We want the biaxial strain in the (001) plane at which WSe3 (P4/ncc) has a mean nearest-neighbour distance of 2.3492 Å, give or take 0.0008 Å. I used PBE+D3(BJ) in the unnamed code to find it. Any run would have to use one of -3, -2, -1 and 0 %.

I started at -2 %. That gives 2.3434 Å. Right now the value is too low. Since stretching a crystal usually moves its atoms apart, I moved to 0 %. The value there is 2.3552 Å. A linear estimate through the last two runs points to about -1.0 %. -1 % is the nearest setting available, and it gives 2.3490 Å. This one is within the tolerance. The search is finished.

The table below lists every run in the order it was done.

| strain (%) | mean nearest-neighbour distance (Å) |
|---|---|
| -2 | 2.3434 |
| 0 | 2.3552 |
| -1 | 2.3490 |